At which thickness of a film with (001) faces does the minimum direct gap of Mg2ZnO3 (Immm) come to 1.480 eV, within 0.020 eV? Calculations with PBE in GPAW answer this. You may choose from 4.5, 9.1, 13.6 and 18.1 Å, and no other settings are possible.

The search begins at 13.6 Å, which gives 1.444 eV. Next, to find out which way to move from a value that is too low, we run at 18.1 Å: 1.493 eV. With this, the result is within the tolerance and we stop after two runs.